Among 8 crystals that contain copper, which one reaches a mean nearest-neighbour distance of 2.49 Å, within 0.02 Å? We calculate the mean nearest-neighbour distance with PBEsol in VASP 6.6.1, candidate by candidate.

Each candidate's mean atomic mass is known in advance, as follows:

<table>
<tr><th>candidate</th><th>structure</th><th>mean atomic mass (u)</th></tr>
<tr><td>In5CuAgSn</td><td>P4mm</td><td>108.03</td></tr>
<tr><td>Ba2La2CuO6</td><td>I4/mmm</td><td>64.73</td></tr>
<tr><td>Al5Cu</td><td>P-3m1</td><td>33.08</td></tr>
<tr><td>Cu5AgSn2</td><td>Pm</td><td>82.88</td></tr>
<tr><td>LuInCuAu</td><td>F-43m</td><td>137.58</td></tr>
<tr><td>Zn2Cu5</td><td>C2/m</td><td>64.07</td></tr>
<tr><td>In2CuSn2</td><td>I4/mmm</td><td>106.12</td></tr>
<tr><td>Cu4Hg2GeSnTe8</td><td>Amm2</td><td>116.72</td></tr>
</table>

The trend holds within crystals that contain copper. Earlier results link a higher mean atomic mass to a larger mean nearest-neighbour distance in most cases. So the mean atomic mass guides the choice.

The first candidate is Ba2La2CuO6. Its mean nearest-neighbour distance comes out as 2.23 Å. The result is too low. In2CuSn2 has a higher mean atomic mass, namely 106.12 u. It comes out at 2.97 Å. Drawing a straight line through the last two results gives about 79.27 u for the mean atomic mass. Of those left, Cu5AgSn2 (82.88 u) is nearest: 2.62 Å. The search ends here without a match. From the results so far and the rule that guided the search, the wanted crystal should have a mean atomic mass between 64.73 u and 82.88 u. None of the untried candidates has a mean atomic mass in that range. The closest result was that of Cu5AgSn2, at 2.62 Å.